Among 11 crystals that contain indium, we look for a Young's modulus of 282 GPa within 10 GPa, calculating one candidate after another with PET-MAD-S 1.6 in UPET 0.3.1.

For each candidate, the mean nearest-neighbour distance is known from earlier calculations and is shown below.

```
candidate     structure  mean nearest-neighbour distance (Å)
Al2GaIn2P5          R3m                                 2.40
Al3In3Sb5P         P3m1                                 2.67
In2Ag2Te3Se        Amm2                                 2.70
CsRbLiInCl6       F-43m                                 2.75
Al3In2As3P2        Imm2                                 2.46
InB3Sb4              Pm                                 2.34
Sc7InN8            Cmmm                                 2.23
AlGa2InSb3As         Pm                                 2.60
In2SbP           Pmn2_1                                 2.62
Y2ScInN4           Pmmm                                 2.35
GaIn2AsP2            Cm                                 2.45
```

Earlier results for crystals that contain indium show that those with a larger mean nearest-neighbour distance mostly have a lower Young's modulus. This guides the choice of candidates.

The calculation for Sc7InN8, the first candidate, yields a Young's modulus of 361 GPa. Since the value is above the target, we turn to Y2ScInN4, with a larger mean nearest-neighbour distance of 2.35 Å. It returns 286 GPa. The result is close enough to 282 GPa, and this crystal completes the search.